## Electron affinity across single layers: looking for a match to the target

This entry follows a search among 9 single layers for an electron affinity of 5.1 eV, to within 0.1 eV. Each candidate was calculated in turn with LDA in VASP. The crystal structures were relaxed beforehand with PBE+D3(BJ), a different method from the one used for the values here. The table lists the band gap of the candidates, as obtained in earlier calculations.

```
candidate	band gap (eV)
WMoS4	1.79
GaSe	1.87
NbS2Cl2	1.58
Hf3Se2S4	0.69
GaS	2.41
WMoSe4	1.52
PtSnS4	1.11
BiSbTe2Se	0.69
GaTe	1.43
```

Among single layers, a larger band gap has mostly gone with a smaller electron affinity in earlier results, and the search uses this.

First in line is WMoS4. Its electron affinity is 4.3 eV. Below the target, so the search turns to a smaller band gap. For Hf3Se2S4, with a band gap of 0.69 eV, the result is 5.3 eV. Drawing a straight line through the two most recent results gives a band gap of roughly 0.91 eV. Among those left, PtSnS4 (1.11 eV) is nearest, and its result is 5.1 eV. So this is the crystal we were after, and no further candidates need checking.